Control of mean nearest-neighbour distance in MgZn2O3 (I-4m2) by biaxial strain in the (001) plane

At which biaxial strain in the (001) plane does the mean nearest-neighbour distance of MgZn2O3 (I-4m2) come to 1.9637 Å, within 0.0008 Å? Calculations with PBEsol, performed in VASP 6.6.1, are used to answer this. Calculations are available only at the following settings: -2.4, -1.2, 0, +1.2 and +2.4 %.

At 0 %, the initial run gives 1.9717 Å.
With the result too high, the next setting is chosen on the side indicated by physics: stretching a crystal usually moves its atoms apart. The run at −2.4 % returns 1.9634 Å.
The result is close enough to the target, and the search stops after two runs.
For reference, interpolation between the runs gives about −2.31 % as the setting for exactly 1.9637 Å.